The task is to identify, among 12 crystals of space group P-42_1m, one with a band gap of 1.72 eV within 0.20 eV. Calculations with HSE06@PBE in GPAW 26.7.0 are carried out for one candidate at a time. Structural relaxation had been carried out in advance with r2SCAN, and the resulting geometries were used as given.

The known values of mean atomic mass for the candidates are collected in the table below.

| candidate | mean atomic mass (u) |
|---|---|
| WSe3 | 105.2 |
| GeSnO4 | 42.6 |
| HfSnO4 | 60.2 |
| BaSe3 | 93.6 |
| MgTaNbO6 | 43.8 |
| ZrHfO4 | 55.6 |
| BaTeS2 | 82.3 |
| Sr2MgSi2O7 | 30.6 |
| SiGeO4 | 27.5 |
| Sr2MgGe2O7 | 38.1 |
| SnSiO4 | 35.1 |
| Sr2CdSi2O7 | 38.0 |

For crystals of space group P-42_1m, a higher mean atomic mass has mostly been accompanied by a smaller band gap in earlier results. This relation is used to direct the search. The search started from GeSnO4, for which the calculated band gap is 2.87 eV. Because the result is too high, a candidate with a higher mean atomic mass followed, namely HfSnO4 with 60.2 u. The calculated value is 4.42 eV. For HfSnO4, the rule of thumb did not hold: the result moved away from the target. Evidently more than the mean atomic mass is involved, and the search proceeds. Since the value exceeds the target, the next candidate was chosen with a higher mean atomic mass. This is WSe3, at 105.2 u, and the result was 1.30 eV. A linear estimate from the last two results suggests a mean atomic mass of roughly 99.1 u. The closest remaining candidate is BaSe3, with 93.6 u, whose calculation yielded 1.83 eV. This identifies the crystal sought, and no further candidates need to be examined.